We screen 14 crystals of space group Cm for an effective electron mass of 0.203 mₑ, allowing 0.020 mₑ, with sequential PBE calculations in CP2K. All calculations use structures that we first relax with r2SCAN.

Earlier calculations provide the band gap of each candidate, listed in the following table.

```
candidate	band gap (eV)
LuAlGa2O6	2.59
Al5In2As6P	1.24
YAl4InN6	2.40
Al2GaInSe6	1.33
Y2SiSnO7	3.85
Ti2SnPb3O9	2.23
In2SiGeO7	2.46
YSc2Al3N6	1.05
Al2Ga3InN6	1.86
Y2HfSiO7	4.72
Y2SiGeO7	4.57
AlGaIn4N6	0.50
Y2ZrSiO7	4.71
MgZnCdO3	0.82
```

The choice follows a trend from earlier results: among crystals of space group Cm, a larger band gap mostly comes with a larger effective electron mass.

Our first calculation, for LuAlGa2O6, gives 0.331 mₑ.

The result lies above the target, which points to Al2Ga3InN6 with its smaller band gap of 1.86 eV. It yields 0.200 mₑ.

This crystal fulfils the criterion, which concludes the search.